For Ga2O3 (C2/m), we look for the biaxial strain in the (001) plane that brings the strain normal to the plane to -0.76 %, within 0.20 %. Each setting is calculated with PBEsol, using Quantum ESPRESSO. The available settings are -2.4, -1.2, +1.2 and +2.4 %. Runs at other values are not possible.

Starting at -1.2 %, the value comes out as 0.84 %.

Current value: too high. Because a crystal that is stretched in a plane usually gets thinner across it, the search moves toward +2.4 %. Result: -1.42 %.

A linear estimate through the two latest runs points to about +1.3 %. Taking the nearest setting, +1.2 %, we obtain -0.75 %.

This is within the tolerance, so the search stops here.

Below is the full list of runs, in the same order as they were made.

```
strain (%)  normal strain (%)
-1.2                     0.84
2.4                     -1.42
1.2                     -0.75
```